At which biaxial strain in its plane does the effective hole mass of InSe (single layer) come to 3.915 mₑ, within 0.060 mₑ? This is answered by PBE calculations carried out in Quantum ESPRESSO. The settings available for runs are limited to -1.5, -0.75, 0, +0.75 and +1.5 %.

Starting at -1.5 %, the result is 5.044 mₑ. The opening run at the outermost setting gave too high a value. The search was accordingly continued on the only side left, with -0.75 %, for which 4.054 mₑ was obtained. Not far enough yet. The next run is made further on, at 0 %, and gives 3.892 mₑ. This result lies within the tolerance of the target value, so no further runs were made.